# Search among crystals of space group C2/m for a given density

Aim: to find which of 12 crystals of space group C2/m has a density of 5.82 g/cm³, within 0.20 g/cm³. The density is calculated with r2SCAN in VASP, one candidate at a time.

Known mean atomic mass of the candidates:

```
candidate   mean atomic mass (u)
HfTi3C4                       46
Sc5Al2N7                      27
Hf5NbC6                       88
Nb8Ag2O21                     42
CaNb2O6                       36
Zr2CN                         52
Cd2As2O7                      44
Co2NiSe4                      70
Si3Ge                         39
Ga2O3                         37
Hf2Ti3NbN6                    56
Y2Sc2InN5                     45
```

Among crystals of space group C2/m, earlier calculations indicate that a higher mean atomic mass usually goes with a higher density, and the search is guided accordingly.

The search starts with Zr2CN, which gives 6.88 g/cm³.

The result exceeds the target. The next candidate therefore has a lower mean atomic mass: Cd2As2O7 (44 u), which gives 5.29 g/cm³.

On a linear estimate the target corresponds to a mean atomic mass of about 47 u. Among those left, HfTi3C4 lies closest with 46 u. Its result is 7.13 g/cm³.

Above target. Next: Y2Sc2InN5, lower mean atomic mass (45 u). Result: 5.77 g/cm³.

This crystal meets the target of 5.82 g/cm³, which concludes the search after four runs.